### Lattice parameter a of Si3N4 (P6_3/m) as a function of share of N replaced by O

I ran MACE-MPA-0 in MACE 0.3.16 to find the share of N replaced by O at which Si3N4 (P6_3/m) reaches a lattice parameter a of 7.6573 Å. The tolerance was 0.0008 Å. The settings available to me are 0, 3.12, 6.25 and 12.5 %, and nothing in between.

Starting at 6.25 %, I got 7.6638 Å. The value is above the target. With a single run the direction is unclear, so I tried 3.12 %. That gives 7.6595 Å. That step went the right way but not far enough. So I went further, to 0 %. It gives 7.6575 Å. That result meets the target within the tolerance. No further runs are needed.